Adjusting biaxial strain in the (001) plane to reach a chosen in-plane stress in Zr2N2O (P2_1/m)

Goal: an in-plane stress of 8.4 GPa (tolerance 1.0 GPa) for Zr2N2O (P2_1/m), by adjusting the biaxial strain in the (001) plane. Method: PET-MAD-S 1.6 in UPET. My runs are restricted to a fixed set of settings, namely -3, -1.5, +1.5 and +3 %.

The first run, at -3 %, gave -13.3 GPa. The last value was too low. Because more stretching needs more tensile stress, I chose +1.5 % for the next run, and it gave 6.0 GPa. The value moved the right way, but not enough. The next run, at +3 %, gave 11.4 GPa. This search stops without a setting that meets the tolerance. The target of 8.4 GPa falls between the results of the adjacent settings +1.5 % and +3 %, and neither is close enough. The best available is +1.5 %, which gave 6.0 GPa. A linear estimate between them places the target at about +2.2 %.